The volume per atom of Mg10GeBi (C2) should reach 22.159 Å³ within 0.030 Å³. The biaxial strain in the (001) plane is varied to find the point. Method: LDA, program: SIESTA. The choice is limited to 0, +0.8, +1.6 and +2.4 %. Runs at other settings are not possible.

The first run is at 0 %. It gives 21.619 Å³. The value so far is too low. It is known that stretching a crystal usually gives it more volume. So the next setting is +0.8 %. It gives 21.808 Å³. A straight line through the last two runs reaches the target at about +2.29 %. The nearest available setting is +2.4 %. It gives 22.150 Å³. The target was 22.159 Å³. This result is within the tolerance. No further runs are needed.